Volume per atom across crystals of three elements: searching for a target value

The question is which of 14 crystals of three elements has a volume per atom of 10.88 Å³, within 0.40 Å³. The volume per atom is calculated with PBE+U in VASP 6.6.1, one candidate at a time. The mean atomic mass of each candidate, known in advance, is listed here.

| candidate | structure | mean atomic mass (u) |
|---|---|---|
| NiAs2O4 | P4_2/mbc | 38.93 |
| Gd3Si2P4 | C2/c | 72.42 |
| Tl2NiF5 | Cmcm | 70.31 |
| GdIr4Ge12 | Im-3 | 105.75 |
| CoCu4O3 | Ima2 | 45.14 |
| Mn2CuF6 | P4_2/mnm | 31.93 |
| Fe4Sb2O9 | Cc | 40.73 |
| YInCu2 | Heusler | 82.70 |
| CoAg5F8 | R-3m | 53.59 |
| GdAlB4 | Cmmm | 37.91 |
| EuCu2P4 | Fddd | 57.56 |
| Eu5Bi2P2 | Cmce | 137.75 |
| MgZn2O3 | P3m1 | 33.84 |
| ScCrO3 | R3c | 28.99 |

Looking at earlier results for crystals of three elements, the ones with a higher mean atomic mass mostly show a larger volume per atom, so the mean atomic mass serves as a guide in the choice. For Mn2CuF6, the first one tried, the volume per atom is 12.97 Å³. The result is above the target, so I moved to a crystal with a lower mean atomic mass, namely ScCrO3 (28.99 u). That gives 10.98 Å³. So this crystal is the one, found after two runs.